Target formation energy: -0.30 eV/atom, within 0.04 eV/atom. Candidates: 12 crystals with the zinc-blende structure. Calculated one by one, RPA@r2SCAN, VASP. Before these runs, all structures were relaxed with r2SCAN.

Mean atomic mass is already known for every candidate. Listed below.

```
candidate,mean atomic mass (u)
GaN,42
PdTe,117
PtS,114
BiTe,168
CoN,36
MgO,20
HgSe,140
AlSb,74
BP,21
BeTe,68
AlAs,51
SiC,20
```

Earlier results on crystals with the zinc-blende structure: mean atomic mass and formation energy mostly rise together. A higher mean atomic mass usually means a higher formation energy. This guides which candidate to try. PtS first. Result: 0.13 eV/atom. The value is too high. With a lower mean atomic mass of 74 u, AlSb is next and gives -0.33 eV/atom. So this crystal meets the target of -0.30 eV/atom. Search finished after two runs.